Calculations with PBE, performed in VASP, are used to find the biaxial strain in the (001) plane that brings the mean nearest-neighbour distance of ZrO2 (P4_2/nmc) to 2.115 Å within 0.002 Å. Runs are possible at 0, +1.2, +2.4 and +3.6 % only, and no other settings were considered.

At +1.2 %, a value of 2.091 Å is obtained.

Because stretching a crystal usually moves its atoms apart, and the current value is too low, the search was moved to +2.4 %. There, 2.102 Å was obtained.

The straight line through the two latest values crosses the target at roughly +3.8 %. Accordingly, +3.6 % is chosen as the nearest available setting, and 2.114 Å is obtained.

The result therefore agrees with the target of 2.115 Å within the tolerance, so no further runs were made. In total, three runs were required.